The task is to find the biaxial strain in the (001) plane that brings the bulk modulus of BaTe (rock salt) to 38 GPa, within 1 GPa. Each run uses PBEsol in Quantum ESPRESSO. Only the settings -2, -1, 0, +1 and +2 % are available for this search.

A first run at 0 % returns 32 GPa. That falls short of the target. To learn which way to go, a second run at +1 % follows and returns 30 GPa. The last two runs, joined by a straight line, point to about -3.0 %. The search takes -2 %, the nearest available, and obtains 38 GPa. This lies within the tolerance, so the search stops here.